## LiHfTiBiO6 (F-43m): adjusting the pressure to obtain a set volume per atom

Using PET-OMat-S in UPET, we searched for the pressure at which the volume per atom of LiHfTiBiO6 (F-43m) came to 12.589 Å³, within 0.040 Å³. Because runs were possible at 0, 3, 6, 9 and 12 GPa only, the search was restricted to this set of settings.

The first setting tried was 0 GPa, and the result was 12.682 Å³. At this point the value was too high. From physics, pressure lowers the volume per atom. Following this, 6 GPa was run next and gave 12.278 Å³. Since the target fell between the values at 0 GPa and 6 GPa, I chose 3 GPa, which lies between them. This gave 12.472 Å³. Although the target of 12.589 Å³ fell between the results of 0 GPa and 3 GPa, neither of these neighbouring settings came within the tolerance, so the search found no setting. The nearest result was 12.682 Å³, obtained with 0 GPa. Linear interpolation placed the target at roughly 1.3 GPa.

The following table summarises the runs described above in the order in which they were performed.

| pressure (GPa) | volume per atom (Å³) |
|---|---|
| 0 | 12.682 |
| 6 | 12.278 |
| 3 | 12.472 |